### What biaxial strain in the (10-10) plane gives Al3As2P (P3m1) the volume per atom we want?

We want the biaxial strain in the (10-10) plane at which Al3As2P (P3m1) has a volume per atom of 21.806 Å³, to within 0.060 Å³, and we find it with PBEsol calculations in GPAW. The possible settings are -2, -1, 0, +1 and +2 %. Runs at other values are not an option.

The search opens at 0 %, with a result of 22.119 Å³.

Physics gives a clear hint here, since stretching a crystal usually gives it more volume. As the value so far is too high, the next step is -1 %, which yields 21.833 Å³. With this result inside the tolerance, the search is complete after two runs.